The question was which of 8 potassium vacancies had a defect formation energy of 7.06 eV, within 0.09 eV. The defect formation energy was calculated for one candidate at a time with r2SCAN in the unnamed plane-wave code.

Before the search, the outward shift of the neighbours of every candidate was available from earlier work, and these values were tabulated as follows.

```json
[
  {"candidate": "K2RuMoO6", "crystal structure": "P4/mmm", "defect": "K vacancy, cell of 29 atoms", "mean outward shift of neighbours (Å)": 0.00},
  {"candidate": "KNiF3", "crystal structure": "cubic perovskite", "defect": "K vacancy, cell of 39 atoms", "mean outward shift of neighbours (Å)": 0.07},
  {"candidate": "K3TaO8", "crystal structure": "I-42m", "defect": "K vacancy (4-fold site), cell of 23 atoms", "mean outward shift of neighbours (Å)": 0.02},
  {"candidate": "K2GeAs2", "crystal structure": "Ibam", "defect": "K vacancy, cell of 29 atoms", "mean outward shift of neighbours (Å)": 0.02},
  {"candidate": "K2BrCl", "crystal structure": "P4/mmm", "defect": "K vacancy (next to 2 Br and 4 Cl), cell of 31 atoms", "mean outward shift of neighbours (Å)": 0.13},
  {"candidate": "KBe2BO3F2", "crystal structure": "R32", "defect": "K vacancy, cell of 35 atoms", "mean outward shift of neighbours (Å)": 0.17},
  {"candidate": "KBi2SbO6", "crystal structure": "R3", "defect": "K vacancy, cell of 39 atoms", "mean outward shift of neighbours (Å)": -0.03},
  {"candidate": "K2NbSbO6", "crystal structure": "Pmm2", "defect": "K vacancy, cell of 39 atoms", "mean outward shift of neighbours (Å)": 0.03}
]
```

Previous results for potassium vacancies indicated that the outward shift of the neighbours and the defect formation energy mostly rose together, with a larger outward shift of the neighbours usually meaning a higher defect formation energy. This informed the selection. Starting with the K vacancy in K2GeAs2, the defect formation energy was found to be 2.21 eV. This was too low, so a crystal with a larger outward shift of the neighbours was tried next: the K vacancy in K2BrCl, with an outward shift of the neighbours of 0.13 Å. It gave 5.61 eV. To bring the value up, the search moved to a larger outward shift of the neighbours: the K vacancy in KBe2BO3F2, with 0.17 Å, gave 7.12 eV. This crystal therefore matched the target of 7.06 eV, and the search was complete after three runs.